Among 8 crystals of space group I4/mcm that contain fluorine, we searched for one with a minimum direct gap of 6.683 eV, within 0.200 eV, calculating the minimum direct gap with PBE in GPAW for one candidate at a time.

The volume per atom of each candidate, known from earlier calculations, is listed below.

```
candidate  volume per atom (Å³)
KGaF4                     15.86
AlTlF4                    14.66
SrPdF4                    15.84
BaPdF4                    18.11
AgAuF4                    15.84
LiHF2                      8.11
CsPbF3                    23.15
PdPbF4                    16.34
```

Candidates were chosen according to earlier findings for crystals of space group I4/mcm that contain fluorine, in which a larger volume per atom mostly accompanied a smaller minimum direct gap.

1. The calculation for PdPbF4, the first candidate, yielded 0.947 eV.
2. The result fell short of the target, so a candidate with a smaller volume per atom was calculated next. For LiHF2, with 8.11 Å³, the result was 7.815 eV.
3. As the result was too high, AlTlF4 followed, with a larger volume per atom of 14.66 Å³. It gave 4.195 eV.

The interval from 8.11 Å³ to 14.66 Å³ in volume per atom was indicated by the results and the search rule as the location of the wanted crystal. No untried candidate lay within it, so the search was closed. The closest computed value was that of LiHF2, 7.815 eV.